Selection of a crystal with a target surface energy from films that contain yttrium

The question is which of 11 films that contain yttrium has a surface energy of 0.51 J/m², within 0.03 J/m². Candidates were calculated one after another with PET-OMAD-S using UPET. The following table gives the mean nearest-neighbour distance of the candidates, taken from earlier calculations.

| candidate | crystal structure | film | mean nearest-neighbour distance (Å) |
|---|---|---|---|
| LuYO3(11-20) | P-3m1 | 5.4 Å | 2.153 |
| LuYBiAs(11-20) | R3m | 8.4 Å | 2.823 |
| YPbPSe(110) | P4/mmm | 8.9 Å | 2.822 |
| LaYO3(010) | P2_1/m | 3.8 Å | 2.173 |
| YTaC2(10-10) | R-3m | 3.8 Å | 1.953 |
| YCuAsP(100) | P4/nmm | 3.8 Å | 2.459 |
| YAlO3(11-20) | R-3c | 5.3 Å | 1.914 |
| YGa2Pt2(100) | I4/mmm | 4.1 Å | 2.499 |
| KYS2(11-20) | R-3m | 10.1 Å | 2.760 |
| YPtSb(110) | half-Heusler | 9.2 Å | 2.724 |
| Y5AuTe4(001) | I4/m | 9.1 Å | 2.909 |

Earlier results for films that contain yttrium show that those with a larger mean nearest-neighbour distance mostly have a lower surface energy. This relation was used to guide the choice of candidates.

The search was begun with YTaC2(10-10), for which 2.76 J/m² was obtained.

Too high a result led to the choice of a crystal with a larger mean nearest-neighbour distance, namely Y5AuTe4(001) (2.909 Å), which yielded 0.51 J/m².

The result matches the target of 0.51 J/m², and the search among the crystals was ended.